We're looking among 8 films that contain tungsten for one with a surface energy of 3.3 J/m², give or take 0.1 J/m². Each candidate is calculated with PBE in SIESTA 5.4.2, one after the other.

Each candidate's mean nearest-neighbour distance is already known from earlier calculations, and the table shows them.

```
candidate   crystal structure    film  mean nearest-neighbour distance (Å)
WP(110)                I4_1md   3.4 Å                                 2.41
BaWO4(001)             I4_1/a   9.7 Å                                 1.96
Rh3W(0001)           P6_3/mmc  10.8 Å                                 2.62
Ni4W(001)                I4/m   3.6 Å                                 2.41
W2Mo(001)              I4/mmm  18.9 Å                                 2.71
TaW2(001)                Fmmm  20.2 Å                                 2.75
IrWO4(100)            P-42_1m   9.2 Å                                 1.92
W3Mo2(100)               C2/m   3.5 Å                                 2.49
```

Among films that contain tungsten, a larger mean nearest-neighbour distance has mostly gone with a higher surface energy in earlier results, so we can use the mean nearest-neighbour distance as a guide.

We start with Ni4W(001), and its surface energy comes out at 3.0 J/m².

Since that's too low, we look for a larger mean nearest-neighbour distance. For W3Mo2(100) the mean nearest-neighbour distance is 2.49 Å, and the result is 3.4 J/m².

Since the result is within the tolerance of the target value, this is the crystal we wanted.